A crystal with a set degree of spin polarisation near the Fermi level among crystals that contain palladium

One at a time, 11 crystals that contain palladium are calculated with PBE in Quantum ESPRESSO until one reaches a degree of spin polarisation near the Fermi level of 63.86 %, within 1.00 %.

The table lists the volume per atom for each candidate, taken from earlier calculations.

```
candidate              volume per atom (Å³)
FeCoPd2 (Cmmm)                        13.64
Fe2CoPd (P-6m2)                       12.72
Co3Pd (R-3m)                          12.24
Mn4PdPt (R-3m)                        17.00
FeCoPd (I4mm)                         13.02
MnPdSb (half-Heusler)                 20.07
NiPdPt2 (Pmmm)                        14.48
CoPd (WC type)                        13.45
Ni7Pd (Fm-3m)                         11.52
MnFeCo3Pd3 (P4mm)                     13.26
FePd (R-3m)                           14.00
```

Earlier results for crystals that contain palladium show that a larger volume per atom mostly goes with a lower degree of spin polarisation near the Fermi level. This guides the choice. First calculated is Fe2CoPd: 75.00 %. Above the target. Next is NiPdPt2, whose volume per atom is larger at 14.48 Å³, giving 41.06 %. By a linear estimate from the last two results, the target lies near a volume per atom of 13.30 Å³. The closest candidate left is MnFeCo3Pd3 (13.26 Å³), which yields 64.04 %. This crystal is the one sought, and the search ends.